### Films that contain arsenic: screening for a given electron affinity

Goal: find which of 12 films that contain arsenic comes to an electron affinity of 3.704 eV, within 0.040 eV. I ran r2SCAN in VASP, one candidate after another. Structure relaxation was done earlier with LDA, and I kept those structures here.

For each candidate, the band gap from earlier calculations is as follows.

| candidate | crystal structure | film | band gap (eV) |
|---|---|---|---|
| Al3As2P(100) | I-4m2 | 3.9 Å | 2.3 |
| PdAs2(001) | Pa-3 | 6.0 Å | 0.2 |
| GaAl3As4(010) | Cm | 8.0 Å | 2.0 |
| Ga3SbAs2(10-10) | – | 10 Å, Sb at the surface | 0.4 |
| AlGa4As3P2(11-20) | R3m | 3.9 Å | 2.0 |
| B5As2P3(110) | – | 8 Å, As at the surface | 0.7 |
| GaAlAs2(010) | Cm | 4.0 Å | 2.2 |
| GaAs(10-10) | – | 10 Å, As at the surface | 1.4 |
| In3As2P(010) | Imm2 | 19.0 Å | 1.0 |
| CuAsS(100) | Pnma | 11.2 Å | 0.3 |
| AlGaSbAs(11-20) | P3m1 | 8.3 Å | 1.3 |
| Ga2In2As3P(11-20) | R3m | 10.2 Å | 1.1 |

Among films that contain arsenic, a larger band gap has mostly gone with a smaller electron affinity in earlier results, so I let that guide which candidate to try.

The first candidate is AlGaSbAs(11-20), and its electron affinity comes out as 3.945 eV.

Since the result is above the target, I picked GaAl3As4(010), with a larger band gap of 2.0 eV. Its result is 3.760 eV.

By a straight line through the two latest results, the target lies near a band gap of 2.2 eV. So next is GaAlAs2(010), at 2.2 eV: 3.679 eV.

This crystal is the match, and the search is finished after three runs.